Going through crystals of space group Cmmm that contain tungsten to hit a chosen Fermi velocity

Here we have 10 crystals of space group Cmmm that contain tungsten, and we want the one whose Fermi velocity is 4.07 ×10⁵ m/s, within 0.10 ×10⁵ m/s. We'll compute Fermi velocity candidate by candidate with PBE in CP2K 2026.2. From earlier calculations we already know the mean nearest-neighbour distance for every candidate. The table lists them.

| candidate | mean nearest-neighbour distance (Å) |
|---|---|
| TiW3 | 2.740 |
| MgW | 2.726 |
| TiW | 2.750 |
| CrW | 2.603 |
| WMo | 2.746 |
| ReW | 2.710 |
| VW3 | 2.677 |
| HfW | 2.862 |
| WSi | 2.552 |
| ZrW | 2.891 |

Looking at earlier results for crystals of space group Cmmm that contain tungsten, we see that a larger mean nearest-neighbour distance usually comes with a lower Fermi velocity. That tells us where to look.

Starting with MgW, the result is 5.15 ×10⁵ m/s. Too high. Next is TiW, whose mean nearest-neighbour distance is larger at 2.750 Å, and it gives 4.01 ×10⁵ m/s. This crystal fits, and the search ends after two runs.